Calculations with G0W0@LDA in ABINIT 10.8.3 are used to find the biaxial strain in the (001) plane at which the band gap of ZnS (zinc blende) comes to 3.295 eV, to within 0.009 eV. Prior to these calculations, the structures had been relaxed with PBEsol. Calculations are available only at -1, 0, +1 and +2 %.

The first run, at 0 %, gives 3.390 eV.

The value is too high, and one run alone does not indicate the direction of change. A second run at -1 % is therefore made, giving 3.393 eV.

The change went in the wrong direction, so the search turns to the opposite side. At +2 % the value is 3.208 eV.

A straight line through the two most recent results suggests the target near +0.6 %. The closest available setting is at +1 %, and there the value is 3.298 eV.

With this result inside the tolerance, the search is complete after four runs.

All runs are listed in the following table in the order of their execution.

```
strain (%)  band gap (eV)
0                   3.390
-1                  3.393
2                   3.208
1                   3.298
```